**Data for AlInAs2 (R3m): minimum optical phonon frequency against pressure**

At which pressure does the minimum optical phonon frequency of AlInAs2 (R3m) reach 50 cm⁻¹, within 1 cm⁻¹? This is determined by calculations with PBEsol in GPAW. No settings other than 0, 2, 4 and 8 GPa were considered in the calculations.

The value obtained in the first run, at 0 GPa, is 53 cm⁻¹.
A value that was too high was obtained in the first run, which used one of the two extreme settings. The remaining candidates all lay on one side, and 2 GPa was taken next. The result was 50 cm⁻¹.
This value lies within the tolerance, so the search was concluded after two runs.